# A target volume per atom among crystals that contain indium

The task is to find, among 14 crystals that contain indium, one whose volume per atom is 11.65 Å³, within 0.60 Å³. Candidates are calculated one after another with PET-OMat-S in UPET 0.3.1.

Below, each candidate appears with its mean atomic mass, which is already known.

| candidate | structure | mean atomic mass (u) |
|---|---|---|
| AlIn2BN4 | Cm | 40.43 |
| InBAsP | Ima2 | 57.88 |
| Al2In3N5 | R3m | 46.85 |
| In7Ag | P-6m2 | 113.95 |
| Ga2In4As5N | C2 | 82.28 |
| In2CuAg | P-6m2 | 100.26 |
| GaIn2As3 | Imm2 | 87.35 |
| Sc6In2CN | Fm-3m | 52.54 |
| InCuAg2 | P3m1 | 98.53 |
| Ga2InAsP2 | I-4m2 | 65.19 |
| LaInSb | I4_1md | 125.16 |
| AlIn7AsP7 | Pm | 70.15 |
| Al4InAs2P3 | R3m | 46.55 |
| NaInO | P4/mmm | 51.27 |

We choose candidates with one rule in mind: in earlier results for crystals that contain indium, those with a higher mean atomic mass mostly had a larger volume per atom.

1. For Al2In3N5, the first crystal calculated, the volume per atom is 13.82 Å³.
2. The last value is too high. A lower mean atomic mass points to AlIn2BN4, at 40.43 u, which gives 11.79 Å³.

The result is close enough to 11.65 Å³, so we have found the crystal we were after.